We want to know at which biaxial strain in the (001) plane the volume per atom of Ti2Si3Ge (P2/c) comes to 15.0 Å³, allowing a deviation of 0.1 Å³. Calculations with PBEsol in GPAW give the answer. Keep in mind that the settings are fixed in advance. Only 0, +1, +2 and +3 % can be used.

The search begins with a run at 0 %, which gives 14.3 Å³. To correct a value that is too low, we use the fact that stretching a crystal usually gives it more volume. This leads to +2 %, and the run gives 14.7 Å³.

If we draw a straight line through the last two results, it meets the target at roughly +3.5 %. We use the closest setting, +3 %, and obtain 15.0 Å³. This is within the tolerance, so the search ends after three runs.